Goal: the share of Se replaced by S that brings the mean nearest-neighbour distance of Ge3SnSe4 (Pm) to 2.512 Å, within 0.006 Å. Each run is a calculation with rev-vdW-DF2 in VASP 6.6.1. The calculations can be set up at 0, 12.5, 50, 87.5 and 100 %, and at no other settings.

I start at 100 %, which gives 2.483 Å. The starting point was the extreme setting, and the value it produced was too low. Because no setting lies further out, the remaining candidates are all on one side. Running 87.5 % gives 2.495 Å. Closer, but not there yet. I continue to 50 % and get 2.510 Å. The result is within the tolerance, so no further runs are needed. The search took three runs in total.